**Determination of the thickness of a film with (110) faces at which AgPS3 (C2/m) attains a prescribed band gap**

For AgPS3 (C2/m), the thickness of a film with (110) faces is sought at which the band gap equals 1.399 eV within a tolerance of 0.008 eV. The calculations are done with PBE in VASP. A run may be performed at each of the settings 5.7, 11.3, 17 and 22.6 Å, but at no other setting.

The first run, at 11.3 Å, gives 1.508 eV. As the value exceeds the target and one point gives no direction, a second calculation is carried out at 5.7 Å. It yields 1.553 eV. Since the last step went the wrong way, 22.6 Å, on the opposite side, is tried next. The result is 1.396 eV. This lies within the tolerance of the target value, and no further runs are needed.